# Finding the share of Cd replaced by Hg at which Cd5Te4Se (I-4) reaches a given lattice parameter a

Here it is shown how the share of Cd replaced by Hg can be found at which the lattice parameter a of Cd5Te4Se (I-4) equals 10.2412 Å to within 0.0020 Å. Each run is a calculation with r2SCAN in VASP. It should be kept in mind that runs are possible at 0, 20, 60, 80 and 100 % and at no other settings.

The first run is made at 0 %, and a value of 10.2331 Å is obtained. A value that is too low was found at the first setting, which lies at the edge of the available range. All remaining candidates are on one side of it. 20 % is therefore chosen, and the result is 10.2426 Å. The result is close enough to the target, 10.2412 Å, and no further runs are needed. In total, two runs were made.